# Finding the share of Ga replaced by In at which AlGa5Se6 (single layer) reaches a chosen film height

The task is to find the share of Ga replaced by In at which AlGa5Se6 (single layer) has a film height of 5.122 Å, to within 0.020 Å, using calculations with PET-OMat-S+D3(BJ) in UPET 0.3.1. Only 0, 20, 60, 80 and 100 % are available as settings for the runs, and any answer must be chosen from among them.

As a starting point we take 80 %, and the result is 5.211 Å. Because the result is too high and a single run says nothing about the direction, we add a run at 60 %. The result is 5.130 Å. Since the value now falls within the tolerance, no further runs are needed, and the search finishes after two runs.